# Screening films with (001) faces for a desired electron affinity

The aim is to find, among 11 films with (001) faces, one with an electron affinity of 1.6 eV within 0.1 eV. Candidates are calculated one at a time with HSE06 in VASP. The structures used were those relaxed previously with r2SCAN, a separate method. The table below lists the band gap for each candidate, taken from earlier calculations.

| candidate | crystal structure | film | band gap (eV) |
|---|---|---|---|
| ZrTiO4(001) | C2/m | 14.4 Å | 4.157 |
| PbO2(001) | rutile | 6.8 Å | 1.274 |
| GaAs(001) | Pa-3 | 3.5 Å | 2.377 |
| GeO2(001) | P4_12_12 | 10.8 Å | 3.940 |
| RhPSe(001) | P2_13 | 11.6 Å | 0.686 |
| Pb3Se2S(001) | Immm | 19.2 Å | 0.779 |
| CdO(001) | rock salt | 14.1 Å | 0.952 |
| TaVO5(001) | P2_1/m | 12.4 Å | 1.888 |
| TiGeO4(001) | P2_1/c | 9.8 Å | 3.636 |
| ScNbO4(001) | P2/c | 7.6 Å | 4.274 |
| MgH2(001) | rutile | 9.0 Å | 4.513 |

Earlier results for films with (001) faces show that those with a larger band gap mostly have a smaller electron affinity. This guides the choice of candidates.

For the first candidate, ScNbO4(001), the electron affinity is found to be 3.2 eV. The value lies above the target. The next candidate has a larger band gap: MgH2(001), at 4.513 eV, which gives 1.7 eV. This crystal fulfils the requirement. No further candidates are examined.